The task is to pick out, from 12 crystals that contain silicon, a crystal whose minimum direct gap is 4.77 eV within 0.20 eV. Candidates are run one after another with rSCAN in VASP. From previous calculations, the mean nearest-neighbour distance of each candidate is as follows.

```
candidate              mean nearest-neighbour distance (Å)
Si3Sn (P3m1)                                         2.422
Si3Ge7 (R3m)                                         2.410
Si3GeO8 (Cmmm)                                       1.776
Mg2In2CdSiO8 (Cm)                                    1.924
SiC (Iba2)                                           1.753
HfSi3O8 (C2/m)                                       1.802
TiSi2O6 (C222)                                       1.633
HfPtSi (half-Heusler)                                2.625
SiGeO4 (I-4)                                         1.641
Sc2Si2O7 (Fd-3m)                                     1.841
Si2CO6 (C222)                                        1.474
TiSiO4 (Cmc2_1)                                      1.646
```

Earlier results for crystals that contain silicon show that those with a larger mean nearest-neighbour distance mostly have a smaller minimum direct gap. Used this to choose the next candidate. First candidate: HfSi3O8, minimum direct gap 4.11 eV. Result below target. Next candidate TiSiO4, whose mean nearest-neighbour distance of 1.646 Å is smaller. It gives 4.55 eV. A straight line through the last two results puts the target at a mean nearest-neighbour distance of about 1.568 Å. Nearest of those left is TiSi2O6, at 1.633 Å, and it gives 4.67 eV. Match found: this is the crystal that was looked for. Search closed.